Goal: a density of 8.3 g/cm³ for Mn3Cu3Sn2 (Amm2), within 0.2 g/cm³, set by share of Cu replaced by Au. All runs are MACE-MPA-0 calculations in MACE. Calculations can be set up at 0, 33.3, 66.7 and 100 % and at no other settings.

Starting at 100 % gives 11.4 g/cm³.

The first run already used a setting at the end of the range, and its value came out too high. That leaves only the settings on one side of it, so the next run uses 66.7 %. It gives 10.6 g/cm³.

Right direction, too short a step. At 33.3 % the result is 9.5 g/cm³.

The last step went the right way but not far enough. The next run, at 0 %, gives 8.3 g/cm³.

This is close enough to 8.3 g/cm³. The search is complete.